Screening crystals of space group Pm by minimum optical phonon frequency

Search among 14 crystals of space group Pm for a minimum optical phonon frequency of 67 cm⁻¹ within 2 cm⁻¹, calculating one candidate at a time with MACE-MPA-0 in MACE 0.3.16. From earlier calculations, the candidates have the following bulk moduli.

```
candidate    bulk modulus (GPa)
AlGa7Sb2As6                  57
Ir4Si3Ge                    191
In4Te2SeS                    16
Fe3Ir3AsP2                  204
Cu5AgSn2                     96
Co3NiGe2                    194
HfSi5C6                     183
TiTa2CN2                    244
Ti4Ni4Si3Ge                 160
HfTiNi2Si4                  139
CrMoBiSb3                    60
Ni3MoSi2Ge2                 142
Hf3MoSi4                    161
Ni6Pd2Si7Ge                 154
```

Among crystals of space group Pm, a higher bulk modulus has mostly gone with a higher minimum optical phonon frequency in earlier results. The choice follows this.

Co3NiGe2 first: 96 cm⁻¹.

This is too high, so a crystal with a lower bulk modulus is taken next: Cu5AgSn2, whose bulk modulus is 96 GPa. It gives 46 cm⁻¹.

The last two results, joined by a straight line, reach the target at a bulk modulus of approximately 137 GPa. The next candidate is therefore HfTiNi2Si4 (139 GPa), giving 56 cm⁻¹.

By a straight line through the last two points, the target lies near 186 GPa in bulk modulus. HfSi5C6 (183 GPa) is nearest and gives 67 cm⁻¹.

This is the crystal sought, found after four runs.